# Finding the biaxial strain in the (001) plane that gives Ga4SbAs2P (Pm) a chosen mean nearest-neighbour distance

The aim here is a mean nearest-neighbour distance of 2.45 Å for Ga4SbAs2P (Pm), to within 0.01 Å, by adjusting the biaxial strain in the (001) plane. Each trial is a calculation with GFN1-xTB in tblite. Only the following settings can be computed: -3.6, -2.4, -1.2 and 0 %.

The search opens at 0 %, with a result of 2.49 Å. With the current result too high, physics offers a clear hint: stretching a crystal usually moves its atoms apart. Following that hint, the search moves to -2.4 %, which gives 2.47 Å. That was a move in the right direction, though it fell short. Going further, to -3.6 %, gives 2.45 Å. This result is within the tolerance, which brings the search to an end.